To find the biaxial strain in the (100) plane at which the density of TiSi (Pnma) comes to 4.171 g/cm³ within 0.010 g/cm³, we ran PBE calculations in VASP 6.6.1. Calculations could be set up at -2.4, -1.2, 0, +1.2 and +2.4 % and at no other settings.

Starting at 0 %, we obtained 4.230 g/cm³.

Because stretching a crystal usually lowers its density and the last result was too high, the next setting followed directly: +2.4 %. Its run gave 4.114 g/cm³.

Drawing a straight line through the last two results put the target near +1.2 %. The closest setting we could use was +1.2 %. It gave 4.171 g/cm³.

This was within the tolerance, so the search ended after three runs.